This search covers 14 crystals that contain boron. We seek a mean nearest-neighbour distance of 2.168 Å within 0.020 Å. Each candidate is calculated in turn with r2SCAN in VASP 6.6.1.

The known mean atomic masses of the candidates are as follows.

<table>
<tr><th>candidate</th><th>structure</th><th>mean atomic mass (u)</th></tr>
<tr><td>K3Ta2NbB2O12</td><td>Amm2</td><td>39</td></tr>
<tr><td>Al3B3Sb2PN3</td><td>P31m</td><td>36</td></tr>
<tr><td>Al2B3Sb5</td><td>C2</td><td>70</td></tr>
<tr><td>AlBAs2</td><td>Pmn2_1</td><td>47</td></tr>
<tr><td>Al4GaB3As8</td><td>Cm</td><td>51</td></tr>
<tr><td>CuBSeS</td><td>P-4</td><td>46</td></tr>
<tr><td>Sc2PbB2O7</td><td>R32</td><td>36</td></tr>
<tr><td>Ni3B</td><td>Pnma</td><td>47</td></tr>
<tr><td>Ta2WB6</td><td>R-3m</td><td>68</td></tr>
<tr><td>Co2B</td><td>Fddd</td><td>43</td></tr>
<tr><td>LaB2</td><td>P6/mmm</td><td>54</td></tr>
<tr><td>FeB2</td><td>Pnma</td><td>26</td></tr>
<tr><td>B7As2N5</td><td>I-4m2</td><td>21</td></tr>
<tr><td>GaB5As6</td><td>Pmm2</td><td>48</td></tr>
</table>

The choice follows a trend from earlier results for crystals that contain boron: where the mean atomic mass is higher, the mean nearest-neighbour distance is mostly larger.

1. First, Al4GaB3As8: the mean nearest-neighbour distance is 2.223 Å.
2. This is too high, so a crystal with a lower mean atomic mass is next: AlBAs2, with 47 u. It gives 2.169 Å.

The tolerance is met. The search is complete after two runs.